Searching among crystals of space group P3m1 that contain selenium for a given Young's modulus

We now seek, among 8 crystals of space group P3m1 that contain selenium, a crystal with a Young's modulus of 9.1 GPa, allowing 1.0 GPa. The Young's modulus is obtained with PET-OMat-S in UPET for one candidate after another. We begin from the mean nearest-neighbour distance of the candidates, available from earlier calculations and listed below.

```
candidate   mean nearest-neighbour distance (Å)
ZnCd7Se8                                  2.648
Mg2Zn4SeS5                                2.394
Mg2Cd4SeS5                                2.530
Cd6Te3Se2S                                2.717
Zn3BeSeS3                                 2.308
FeNiTeSe                                  2.578
CdPbTeSe                                  2.856
Mg2Hg4SeS5                                2.545
```

Earlier results for crystals of space group P3m1 that contain selenium show that those with a larger mean nearest-neighbour distance mostly have a lower Young's modulus. This guides the choice of the next candidate.

The search starts with Mg2Zn4SeS5. Its Young's modulus is 67.3 GPa. Too high. Following the rule of thumb, we choose CdPbTeSe, whose mean nearest-neighbour distance of 2.856 Å is larger, and find 9.4 GPa. This crystal is therefore the one we were looking for.